### Biaxial strain in the (110) plane and the strain normal to the plane of Al2Os (I4/mmm)

Calculations with SevenNet-l3i5 in SevenNet show at which biaxial strain in the (110) plane the strain normal to the plane of Al2Os (I4/mmm) comes to -0.4 %, within 0.1 %. The available settings are -1, -0.5, +0.5 and +1 %. No others can be used.

The search begins at -1 %, with a result of 0.8 %.

A value that is too high calls for a change of setting. Since a crystal that is stretched in a plane usually gets thinner across it, the change went toward +0.5 %. This gave -0.4 %.

This is close enough to the target of -0.4 %. The search stops here.